# The volume per atom of Ga3InSe4 (Cm) as a function of biaxial strain in the (100) plane

The task is to find the biaxial strain in the (100) plane at which Ga3InSe4 (Cm) has a volume per atom of 25.834 Å³, to within 0.060 Å³. The calculations use PET-MAD-S 1.6+D3(BJ) in UPET 0.3.1. The choice of settings is limited to -1.6, -0.8, 0, +0.8 and +1.6 %.

A first run at 0 % returns 25.632 Å³. It is known that stretching a crystal usually gives it more volume. The value so far is too low, so the next run uses +1.6 %, with a result of 26.163 Å³. A straight line through the last two runs reaches the target at about +0.61 %. The nearest available setting is +0.8 %, which gives 25.860 Å³. The deviation from the target of 25.834 Å³ is within the tolerance, so no further runs are needed.